Task: find the biaxial strain in the (0001) plane at which the volume per atom of Al3Pt2 (P-3m1) reaches 15.81 Å³, within 0.06 Å³. Calculations with PW91 in GPAW 26.7.0 answer this. Runs are possible only at -3, -1.5, 0, +1.5 and +3 %.

A first calculation at 0 % returns 16.36 Å³. Because stretching a crystal usually gives it more volume, a value that is too high calls for a move toward -3 %. There the result is 15.80 Å³. With 15.80 Å³, the run at -3 % meets the target. This took two runs in all.